Here it is shown how one of 10 crystals that contain palladium can be found with a density within 0.2 g/cm³ of 5.7 g/cm³. Each calculation is made with SevenNet-0 in SevenNet 0.13.0 and covers a single candidate. Before the search is started, the mean atomic mass is known for every candidate, as shown below.

```
candidate,structure,mean atomic mass (u)
Co2NiPdSi3Ge,Pm,54.98
MnFePdPt,Pmmm,103.07
NaAgPdH4,I-4m2,34.47
Cd2Pd,I4/mcm,110.41
Co10NiPd5,Pm,73.76
Ni7Pd,Pmmm,64.66
Pd7PtMo4,C2,110.32
CoNi2PdSi2Ge2,Pm,60.52
Hf3CoPd2Ge3,Amm2,113.90
AgPd,WC type,107.15
```

In earlier results for crystals that contain palladium, crystals with a higher mean atomic mass mostly showed a higher density. Candidates are therefore picked with this trend in mind.

A value of 10.7 g/cm³ is obtained for AgPd, the first candidate. This result is too high, so a crystal with a lower mean atomic mass is chosen next: Co2NiPdSi3Ge, whose mean atomic mass is 54.98 u. It gives 7.0 g/cm³. If a straight line is drawn through the last two results, the target is expected at a mean atomic mass of about 36.65 u. The closest candidate left is NaAgPdH4 (34.47 u), for which 5.1 g/cm³ is obtained. The search ends without a match. From the results obtained so far and the rule used to guide the search, the wanted crystal is expected to have a mean atomic mass between 34.47 u and 54.98 u, but none of the untried candidates falls in that range. The closest result, 5.1 g/cm³, was obtained for NaAgPdH4.